This section identifies a crystal among 13 crystals that contain lead whose minimum direct gap equals 0.7 eV within 0.1 eV. Each candidate is calculated in turn with LAK in VASP 6.6.1. We relax all crystal structures with PBE before these calculations.

We list the known mean atomic mass of the candidates below.

| candidate | mean atomic mass (u) |
|---|---|
| Pb2SeS (R-3m) | 131.36 |
| Sr2HfPbO6 (C2/m) | 65.69 |
| Hf3SnPb2O9 (P4/mmm) | 80.84 |
| HfAl2PbO6 (Imm2) | 53.56 |
| HgPbTeSe (R3m) | 153.59 |
| Cs2Pb2Br3Cl3 (P-4m2) | 102.63 |
| CdPbTeSe (R3m) | 131.55 |
| ZnPbTeSe (R3m) | 119.79 |
| ZrAl2PbO6 (Imm2) | 44.84 |
| Ba2ZrPbO6 (P4/mmm) | 66.91 |
| MgMoPb2O6 (I4/m) | 63.06 |
| Ti2SnPb3O9 (Pm) | 65.34 |
| SnPbTeSe (R3m) | 133.12 |

The choice of candidates follows a trend seen in earlier results for crystals that contain lead. In these, a higher mean atomic mass usually comes with a smaller minimum direct gap.

The first candidate is ZnPbTeSe, whose minimum direct gap comes out at 1.5 eV.

A higher mean atomic mass should lower the result, so we calculate HgPbTeSe, with 153.59 u, and find 0.5 eV.

This is too low, so we turn to a crystal with a lower mean atomic mass: SnPbTeSe, with a mean atomic mass of 133.12 u, gives 0.7 eV.

The crystal thus meets the target of 0.7 eV, and no further candidate is needed.